Selecting a crystal from crystals of three elements by its electronic permittivity

The task is to find, among 11 crystals of three elements, one with an electronic permittivity of 4.3 to within 0.1. I run PBE in VASP 6.6.1 for one candidate after another. From earlier calculations I already have the band gap for every candidate:

```
candidate         structure  band gap (eV)
GeC2N4                Pn-3m            4.4
Si3CO8                 Cmmm            2.0
GaAlN2                  R3m            2.5
RbMgF3     cubic perovskite            6.9
NaAlH4               I4_1/a            4.6
SrMgCl4                R-3m            3.8
HfTiO4              P-42_1m            2.3
Ga2CdSe4                I-4            1.3
CaTiO3                 Amm2            2.3
Na3CuCl4              P-43m            1.8
SrHfO3     cubic perovskite            3.7
```

Earlier results for crystals of three elements show that those with a larger band gap mostly have a smaller value of electronic permittivity. I use this to choose the next candidate. For CaTiO3, the first candidate, the electronic permittivity comes out as 5.6. The result is above the target. Next is SrMgCl4, with a larger band gap of 3.8 eV, which gives 3.1. That is too low, so I take a crystal with a smaller band gap next: GaAlN2, whose band gap is 2.5 eV. It gives 5.2. Drawing a straight line through the last two points, I expect the target near a band gap of 3.1 eV. I take SrHfO3, at 3.7 eV the nearest one left, and get 4.4. The result lies within the tolerance, so this crystal is the one sought.